Matching a chosen elastic constant C12 among crystals of space group R3: a worked exercise

Exercise: search 12 crystals of space group R3 for an elastic constant C12 of 31.85 GPa. The tolerance is 3.00 GPa. We calculate one candidate at a time with SevenNet-0 in SevenNet.

Earlier calculations give the volume per atom of each candidate. The table below lists these values.

| candidate | volume per atom (Å³) |
|---|---|
| CoSnBi2O6 | 13.899 |
| MgZnSn2O6 | 11.828 |
| LaFe2BiO6 | 12.715 |
| Mg2GeSnO6 | 10.901 |
| Ga5InSb6 | 31.088 |
| CaZn5O6 | 13.138 |
| TaNbAg2O6 | 12.697 |
| Na2TaNbO6 | 12.391 |
| MgZnGe2O6 | 10.220 |
| Mg2HfGeO6 | 10.909 |
| ScTiAlBiO6 | 11.739 |
| MgZnSi2O6 | 9.192 |

Earlier results for crystals of space group R3 show a trend. Those with a larger volume per atom mostly have a lower elastic constant C12. We use this to guide the choice.

We start with MgZnSi2O6. The calculation gives 147.94 GPa. That value is too high. A larger volume per atom should help, so we try Ga5InSb6 (31.088 Å³). The result is 30.74 GPa. This lies within the tolerance. The search therefore stops at this crystal.